The task is to find the pressure at which the band gap of WSe2 (P6_3/mmc) reaches 1.095 eV, within 0.010 eV. We answer this with GFN1-xTB calculations in tblite 0.8.0. Calculations are available only at the following settings: 0, 0.5, 1, 1.5 and 2 GPa.

At 0 GPa, the first calculation gives 1.352 eV. With the first result too high and the first setting already at the edge of the range, there is only one direction left to search. Running 1 GPa next gives 1.250 eV. A straight line through the last two runs reaches the target at about 2.52 GPa. The nearest setting available is 2 GPa, which gives 1.095 eV. That is close enough to 1.095 eV to fall within the tolerance, and the search stops after three runs.